**Search among crystals that contain oxygen for a target volume per atom**

To find which of 11 crystals that contain oxygen reaches a volume per atom of 11.999 Å³ within 0.200 Å³, we ran PET-OMat-S calculations in UPET, one candidate at a time.

The table below gives the known mean atomic mass of each candidate.

```
candidate           mean atomic mass (u)
Li16Nb2N8O (R-3)                   15.74
LaLuY2O6 (Pm)                      58.77
Mg2SiH2O5 (Imm2)                   15.87
PbBiClO2 (Cmcm)                    96.73
Gd3RuO7 (Cmcm)                     62.26
ZrO2 (I4_1/amd)                    41.07
IrMoO4 (Cmmm)                      58.69
VPO4 (Cmcm)                        24.32
BaEuZr2O6 (P4/mmm)                 56.77
Na2Ta3MnO8 (R3m)                   55.13
MnCoC2O6 (R-3)                     23.39
```

Among crystals that contain oxygen, a higher mean atomic mass had mostly gone with a larger volume per atom in earlier results, and we chose candidates accordingly.

First calculated was Gd3RuO7, with a volume per atom of 13.384 Å³. Too high. The next candidate, BaEuZr2O6, had a lower mean atomic mass of 56.77 u and came out at 14.822 Å³. BaEuZr2O6 did not follow the rule of thumb: its result lay further from the target. The mean atomic mass was not all that mattered, so we kept going. Since the result was too high, we chose ZrO2, with a lower mean atomic mass (41.07 u). Its result was 14.592 Å³. This was too high, so a crystal with a lower mean atomic mass came next: Mg2SiH2O5, whose mean atomic mass is 15.87 u. It gave 11.995 Å³. So this was the crystal in question, found after four runs.